Matching a set maximum zone-centre phonon frequency without LO shift within crystals of three elements

The search covers 10 crystals of three elements and seeks a maximum zone-centre phonon frequency without LO shift of 356.5 cm⁻¹, within 20.0 cm⁻¹, using N12 in VASP 6.6.1 for one candidate after another.

For each candidate, the bulk modulus is already known from earlier calculations:

\begin{tabular}{lrr}
\hline
candidate & structure & bulk modulus (GPa) \\
\hline
BeCu3Te4 & P-43m & 58 \\
Al3As2P & Imm2 & 81 \\
Al3BiAs2 & Imm2 & 62 \\
InCuSe2 & P3m1 & 50 \\
BaSiO3 & cubic perovskite & 204 \\
MgHgTe2 & I-42d & 36 \\
MgSiO3 & R3c & 241 \\
MgTiO3 & R3c & 171 \\
Al3SbAs2 & Imm2 & 67 \\
LuAuO2 & P6\_3/mmc & 131 \\
\hline
\end{tabular}

Among crystals of three elements, a higher bulk modulus mostly goes with a higher maximum zone-centre phonon frequency without LO shift, according to earlier results. The search uses this to choose candidates.

MgTiO3 comes first and gives 788.5 cm⁻¹. Since the value lies above the target, the search picks MgHgTe2, whose bulk modulus of 36 GPa is lower. It gives 250.0 cm⁻¹. The last two results, joined by a straight line, point to a bulk modulus of about 63 GPa. Al3BiAs2 (62 GPa) lies nearest and gives 354.7 cm⁻¹. The search ends here, after three runs, with this crystal as the answer.